**Screening crystals that contain germanium by volume per atom**

This memo tracks a search through 10 crystals that contain germanium for a volume per atom of 13.42 Å³, within 0.60 Å³. Each candidate is run separately with MACE-MPA-0 in MACE 0.3.16. The mean atomic mass of each candidate is already known and is listed below.

| candidate | structure | mean atomic mass (u) |
|---|---|---|
| Na2GeO3 | Cmc2_1 | 27.77 |
| Sc2ZnGeO6 | P4/mmm | 32.39 |
| TaAlGe2O6 | Fm-3m | 44.92 |
| Ti2SiGe | Cmmm | 49.11 |
| Ni5Ge3 | Cmmm | 63.92 |
| Ge3Sb4 | P31c | 100.70 |
| YInGeSe4 | I-4m2 | 84.61 |
| Li2In2SiGe3O12 | P1 | 34.07 |
| TiGeO4 | P-42_1m | 30.75 |
| Co3Pd3Si2Ge | Pm | 69.43 |

Earlier work on crystals that contain germanium gives a useful rule of thumb: higher mean atomic mass, mostly larger volume per atom. That is what steers the next pick.

Starting with Li2In2SiGe3O12, we get a volume per atom of 12.42 Å³. We fell short, so the next pick has a higher mean atomic mass. That is TaAlGe2O6, with 44.92 u, giving 11.61 Å³. TaAlGe2O6 moved us further from the target, contrary to the rule of thumb. So mean atomic mass alone does not decide it, and we continue. Since the value is too low, we try Ni5Ge3, which has a higher mean atomic mass of 63.92 u. Result: 12.16 Å³. That is too low, so we move to a crystal with a higher mean atomic mass: Co3Pd3Si2Ge, at 69.43 u. It gives 13.12 Å³. So this is the one, and the search ends here.